A search among crystals that contain thorium for a given transverse speed of sound

This page tracks a search through 12 crystals that contain thorium for a transverse speed of sound of 2.01 km/s within 0.06 km/s, with each candidate calculated separately in VASP at the r2SCAN level.

Below is the mean nearest-neighbour distance of every candidate as obtained in earlier calculations.

| candidate | mean nearest-neighbour distance (Å) |
|---|---|
| ThBrN (P4/nmm) | 2.68 |
| ThPb3 (Cu3Au type) | 3.46 |
| ThSc (P4/mmm) | 3.40 |
| ThSc3 (Cu3Au type) | 3.35 |
| ThAs (CsCl type) | 3.16 |
| ThPt2 (cubic Laves) | 2.92 |
| ThIr (Cmcm) | 2.90 |
| ThN (rock salt) | 2.58 |
| ThRu2Ge2 (I4/mmm) | 2.61 |
| Th2BrN2Cl (P4mm) | 2.66 |
| ThRh3 (Cu3Au type) | 2.90 |
| ThAl (Cmcm) | 2.91 |

Among crystals that contain thorium, a larger mean nearest-neighbour distance has mostly gone together with a lower transverse speed of sound in earlier results. We use this to choose the next candidate.

For ThRu2Ge2, the first candidate, the calculation yields 2.72 km/s. The target lies below this value. The next crystal should have a larger mean nearest-neighbour distance, and ThAs, at 3.16 Å, is chosen. Its result is 1.85 km/s. Below target. The next choice is ThPt2, with a smaller mean nearest-neighbour distance of 2.92 Å. Its result is 2.04 km/s. Since the result agrees with the target value, 2.01 km/s, within the tolerance, this is the crystal we wanted.